Among 15 films that contain magnesium, one is sought whose ionisation energy lies within 0.080 eV of 5.999 eV. Each candidate is calculated in turn with r2SCAN+rVV10 in VASP. No relaxation was performed at this stage. The structures had already been relaxed with r2SCAN. For each candidate, the band gap is already available from previous calculations, as follows.

```
candidate        crystal structure                    film  band gap (eV)
MgGeP2(010)                 Pna2_1                  16.3 Å            1.6
Mg4PBr5(10-10)               P-62m                   6.8 Å            3.1
MgCd2C3N6(010)                C2/m                  15.5 Å            2.6
MgSiN2(11-20)                 R-3m                   5.7 Å            2.7
Mg2TaN3(010)                  C2/m                  13.9 Å            0.5
MgSe(11-20)                      –  8 Å, Se at the surface            3.5
MgBeHgS3(11-20)               P3m1                   5.8 Å            2.4
Mg2TeSe(11-20)                   –  8 Å, Te at the surface            3.2
MgZnO2(11-20)                 P3m1                   9.8 Å            2.5
KMgBi(100)                  P4/nmm                  12.2 Å            0.7
Mg2SeS(11-20)                    –   8 Å, S at the surface            3.7
MgZn4S5(11-20)                 R3m                   7.8 Å            3.2
MgSiAs2(110)                 I-42d                   6.3 Å            0.6
MgSiO3(11-20)                  R3c                   7.3 Å            4.3
MgHf2O5(001)                  Cmcm                   5.2 Å            3.8
```

Among films that contain magnesium, earlier calculations indicate that a larger band gap usually goes with a higher ionisation energy, and the search is guided accordingly. The calculation of Mg2TeSe(11-20), as first candidate, yields 6.348 eV. This is too high, so a crystal with a smaller band gap is taken next: MgSiN2(11-20), with 2.7 eV. It gives 4.876 eV. Estimate (straight line through the last two results): band gap about 3.1 eV. Nearest remaining: Mg4PBr5(10-10) (3.1 eV). Result: 5.954 eV. This crystal is therefore the one sought, and no further candidates are examined.